Goal: pick, from 11 crystals of two elements, a crystal with an effective hole mass of 0.355 mₑ within 0.010 mₑ. The effective hole mass comes from AM05 runs in Quantum ESPRESSO, one candidate at a time. Earlier calculations supply the band gap for every candidate. The table collects these values.

| candidate | structure | band gap (eV) |
|---|---|---|
| AlP | wurtzite | 1.9 |
| MgS | rock salt | 2.7 |
| MgTe | rock salt | 0.5 |
| MgSe | rock salt | 1.8 |
| ZnS | wurtzite | 2.2 |
| GaP | wurtzite | 1.3 |
| AlAs | zinc blende | 1.4 |
| RuAs2 | Pnnm | 0.5 |
| MgO | rock salt | 4.6 |
| InP | wurtzite | 0.7 |
| BP | wurtzite | 0.8 |

Earlier results show a trend within crystals of two elements. A larger band gap mostly comes with a larger effective hole mass, which points to the next candidate.

We start with GaP, which gives 0.255 mₑ. That is too low, so the next candidate has a larger band gap: AlP, at 1.9 eV. It gives 0.435 mₑ. A straight line through the last two results puts the target at a band gap of about 1.6 eV. The closest remaining candidate is MgSe, at 1.8 eV, and it gives 0.346 mₑ. The result lies within the tolerance, so this is the crystal we look for, found after three runs.